The target is an ionisation energy of 4.95 eV ± 0.02 eV. Among 9 single layers that contain tellurium, candidates are calculated one by one using r2SCAN (VASP 6.6.1). Input structures were relaxed with r2SCAN+rVV10 in a separate step. The band gap of the candidates, known from previous calculations, is listed below.

| candidate | band gap (eV) |
|---|---|
| GeBi2Te4 | 1.19 |
| SnTe | 0.95 |
| MoTe4Br | 1.26 |
| GeSnSb4Te8 | 0.62 |
| WMoTe4 | 1.17 |
| SnSb2Te4 | 0.78 |
| PbSb2Te4 | 1.02 |
| WTe2 | 1.16 |
| Sb4Te3Se3 | 0.42 |

Among single layers that contain tellurium, previous calculations indicate that those with a larger band gap mostly have a higher ionisation energy, which is used to select the next candidate.

1. The search starts with GeBi2Te4: 5.33 eV.
2. The next candidate, SnTe, has a smaller band gap of 0.95 eV, chosen because the last result was too high. Its result is 4.19 eV.
3. A straight line through the last two results places the target at a band gap of about 1.11 eV. The closest remaining candidate is WTe2 (1.16 eV), which gives 4.85 eV.
4. Assuming a straight line through the last two results, the target lies at a band gap of about 1.19 eV. WMoTe4 (1.17 eV) is closest and yields 4.94 eV.

With this result, the crystal matching the target of 4.95 eV is found.